Using PBEsol in VASP, we looked for the share of Cd replaced by Mg at which the lattice parameter a of Cd (hcp) equals 3.0293 Å to within 0.0100 Å. Runs are only possible at the following settings: 0, 16.7, 50, 83.3 and 100 %.

At 50 %, the first calculation yields 3.0603 Å. The value is too high, and one run cannot show which direction helps, so we add a run at 100 %, giving 3.1781 Å. Since the last step took us further from the target, the next run is at 16.7 %, on the opposite side, and gives 3.0046 Å. The search ends without a setting that meets the tolerance. The target of 3.0293 Å lies between the results for the neighbouring settings 16.7 % and 50 %, but neither comes close enough. The nearer of the two is 16.7 %, with 3.0046 Å, and a straight line between the two results reaches the target at about 31 %.